Out of 11 crystals that contain molybdenum, the aim was to find one with a Young's modulus of 335.79 GPa, allowing 10.00 GPa. Candidates were calculated one after another with PET-OMAD-S in UPET 0.3.1. Before the search, we gathered the formation energy of each candidate from earlier calculations:

| candidate | structure | formation energy (eV/atom) |
|---|---|---|
| VMo4Si10 | I4/mmm | -0.590 |
| WMo2Sn6 | C222 | 0.203 |
| AgMo3 | P4/mmm | 0.399 |
| PtMo6Si | Pm-3 | -0.282 |
| MoP | NiAs type | -0.672 |
| TaMoC2 | Imm2 | -0.296 |
| ZrW2MoN4 | P2/m | -0.727 |
| NbW2Mo | Imm2 | -0.043 |
| Zr3MoC4 | C2/m | -0.726 |
| Ti2TaMoSi4 | Pmm2 | -0.464 |
| Hf4Mo2CN5 | P-3m1 | -1.192 |

The choice was guided by earlier results for crystals that contain molybdenum: among them, a higher formation energy mostly came with a lower Young's modulus.

We began with ZrW2MoN4 and obtained 473.65 GPa.

The last value exceeded the target, so NbW2Mo, with its higher formation energy of -0.043 eV/atom, was calculated next, giving 246.79 GPa.

Treating the last two results as lying on a straight line suggested a formation energy of about -0.311 eV/atom, so TaMoC2, with -0.296 eV/atom, was calculated next, yielding 445.59 GPa.

A straight line through the last two results put the target at a formation energy of about -0.156 eV/atom. Of the remaining candidates, PtMo6Si came nearest, at -0.282 eV/atom, and gave 341.57 GPa.

With the value inside the tolerance around the target of 335.79 GPa, this crystal was the answer, found after four runs.